## Setting the Debye temperature of ZnGeP2 (P-4m2) by share of Ge replaced by Si

Sought here is the share of Ge replaced by Si at which ZnGeP2 (P-4m2) attains a Debye temperature of 468.22 K, within 5.00 K, as calculated with HSE06 in the unnamed code. For this search, the permitted settings are 0, 33.3, 66.7 and 100 % and no others.

A first run at 0 % results in 437.83 K. A value that is too low, from a first run at an extreme setting, leaves settings on one side only. Next in line was 33.3 %, which gave 458.38 K. Since the last step did not go far enough, 66.7 % is tried next, giving 481.74 K. The search ends without a match. Between 33.3 % and 66.7 %, which are neighbours among the available settings, the target of 468.22 K is bracketed, yet both results miss the tolerance. The nearer one belongs to 33.3 % (458.38 K), and linear interpolation puts the target at about 47 %.